**Which of the crystals that contain silicon reaches the wanted band gap**

Among 11 crystals that contain silicon, the one with a band gap of 6.812 eV, within 0.300 eV, was sought by calculating one candidate after another with DD-RSH-CAM in VASP 6.6.1. The calculations start from structures that had already been relaxed with HSE06. Known values of the mean atomic mass for all candidates are collected in the following table.

```
candidate         mean atomic mass (u)
Mg2SiGeAs4 (I-4)                  56.1
CdSiP2 (I-42d)                    50.6
Sr2SiO4 (I4/mmm)                  38.2
Zr2HfSiC4 (P3m1)                  54.6
SiO2 (P6_322)                     20.0
SiSn3O8 (P3)                      42.7
ZnCdSi2As4 (I-4)                  66.7
Cd4SiSnO8 (P2/m)                  51.7
CdSiAs2 (I-42d)                   72.6
SnSiO4 (P6_3)                     35.1
Ga4Si2SeS (I-4)                   55.8
```

Among crystals that contain silicon, a higher mean atomic mass has mostly gone along with a smaller band gap in earlier results, which served as a guide in this search.

ZnCdSi2As4 is taken first, and its band gap comes to 1.568 eV.

To raise the value, the search moves to a lower mean atomic mass and takes SiSn3O8 (42.7 u), which gives 6.946 eV.

This is the crystal the search was looking for, so no further candidates were examined.